### Locating the share of In replaced by Al that gives GaInAs2 (P3m1) a chosen band gap

For GaInAs2 (P3m1), the question is which share of In replaced by Al gives a band gap of 0.9 eV, to within 0.1 eV. It is answered with HSE06 calculations in VASP 6.6.1. All structures were relaxed with PBEsol before these calculations. The available settings are limited to 0, 33.3, 66.7 and 100 %.

At 100 %, the first result is 1.6 eV. An extreme setting was tried first and gave too high a value. The remaining options all lie on one side, so 66.7 % comes next: 1.3 eV. By a linear estimate the target lies at about 22 %. The nearest setting is 33.3 %, and it returns 0.9 eV. This is within the tolerance, so the search ends.